**Search for the share of Zn replaced by Cu that gives CaZn5 (P6/mmm) the wanted mean nearest-neighbour distance**

Here the question is at what share of Zn replaced by Cu the mean nearest-neighbour distance of CaZn5 (P6/mmm) comes to 2.645 Å within 0.010 Å, and it is answered by r2SCAN calculations run in VASP. At 0, 40, 60, 80 and 100 %, and at no other setting, runs could be performed.

A value of 2.672 Å is obtained in the first run, at 0 %.

At the outermost setting the value already exceeded the target, which leaves settings on one side only. Of these, 60 % is run next, with a result of 2.592 Å.

With the target enclosed by the values at 0 % and 60 %, an intermediate setting, 40 %, is chosen, yielding 2.619 Å.

Between the adjacent settings 0 % and 40 % the results enclose 2.645 Å without either lying within the tolerance. A linear estimate between them gives about 20 %. The closest of the computed results is 2.619 Å, obtained for 40 %.

Listed in the following table, in the order in which they were carried out, are all runs described above.

```
share replaced (%),mean nearest-neighbour distance (Å)
0,2.672
60,2.592
40,2.619
```